Calculations with PBE in CP2K are made one candidate at a time, to find which of 12 crystals that contain germanium has a minimum direct gap of 3.41 eV, within 0.20 eV. Previous calculations supply the mean nearest-neighbour distance for all of the candidates, collected here.

| candidate | mean nearest-neighbour distance (Å) |
|---|---|
| GeO2 (Pccn) | 1.750 |
| HfNiGe (half-Heusler) | 2.538 |
| Si3GeO8 (Pmmm) | 1.799 |
| Hf2SiGeO8 (I-4m2) | 1.772 |
| WSiGeO6 (P2) | 1.692 |
| Si10GeSn (Cm) | 2.393 |
| SiGeO4 (P2_12_12) | 1.824 |
| SiGeSnS6 (P2) | 2.221 |
| Si5GeSn2 (Cmm2) | 2.468 |
| Zr2GeO6 (C222) | 1.855 |
| Ge2TeS (Pm) | 2.568 |
| WGeO4 (P2/c) | 1.864 |

Guided by earlier results for crystals that contain germanium, the search relies on the finding that those with a larger mean nearest-neighbour distance mostly show a smaller minimum direct gap.

First up is SiGeSnS6, with a result of 0.76 eV. To bring the value up, a crystal with a smaller mean nearest-neighbour distance is chosen: WSiGeO6, at 1.692 Å. It gives 3.39 eV. This is the crystal the search was looking for, found after two runs.